Using PBEsol in SIESTA, we look for the strain along [110] under uniaxial stress at which BaCaTi2O6 (P4/mmm) reaches a volume per atom of 11.91 Å³, allowing a deviation of 0.01 Å³. The calculations can only be run at the following settings: -1, -0.5, 0, +0.5 and +1 %.

We start at 0 % and obtain 11.94 Å³.

As stretching a crystal usually gives it more volume, and the present value is too high, the search moves towards −0.5 %. With this setting we obtain 11.91 Å³. With this value inside the tolerance, the search is complete after two runs.